### Finding a specified band gap among crystals that contain silicon

Among 13 crystals that contain silicon, we seek one whose band gap equals 0.7 eV within 0.1 eV. The band gap is computed with rSCAN in VASP 6.6.1, for a single candidate per run. All structures come from a preceding relaxation carried out with PBE. We already know the mean atomic mass of all candidates, as listed here.

<table>
<tr><th>candidate</th><th>structure</th><th>mean atomic mass (u)</th></tr>
<tr><td>Pt8Si5Ge3</td><td>Pm</td><td>119.9</td></tr>
<tr><td>CaSi</td><td>Cmcm</td><td>34.1</td></tr>
<tr><td>SiGeSnN4</td><td>Pm</td><td>39.4</td></tr>
<tr><td>In2Si2O7</td><td>C2/m</td><td>36.2</td></tr>
<tr><td>SiGeO4</td><td>Cmmm</td><td>27.5</td></tr>
<tr><td>TiNiPdPtSi4</td><td>Pm</td><td>65.0</td></tr>
<tr><td>ZnSiN2</td><td>P2_1/c</td><td>30.4</td></tr>
<tr><td>Si5GeN8</td><td>R-3m</td><td>23.2</td></tr>
<tr><td>SiO2</td><td>I-4</td><td>20.0</td></tr>
<tr><td>SiGe</td><td>R3m</td><td>50.4</td></tr>
<tr><td>NiIrSi2</td><td>Pmn2_1</td><td>76.8</td></tr>
<tr><td>SnSiO4</td><td>P6_3</td><td>35.1</td></tr>
<tr><td>Si7Ge</td><td>R3m</td><td>33.7</td></tr>
</table>

Earlier results for crystals that contain silicon show that those with a higher mean atomic mass mostly have a smaller band gap. This guides the choice of the next candidate.

1. We begin with SnSiO4. Result: 3.5 eV.
2. The result is above the target. We therefore choose a candidate with a higher mean atomic mass, namely NiIrSi2 (76.8 u), and obtain 0.0 eV.
3. Joining the two latest results by a straight line, we expect the target near a mean atomic mass of 68.5 u. We take TiNiPdPtSi4, whose mean atomic mass of 65.0 u is nearest, and obtain 0.0 eV.
4. We are below the target and go to a lower mean atomic mass: the calculation for SiGe, with a mean atomic mass of 50.4 u, yields 0.7 eV.

That meets the target of 0.7 eV, so the search stops with this crystal.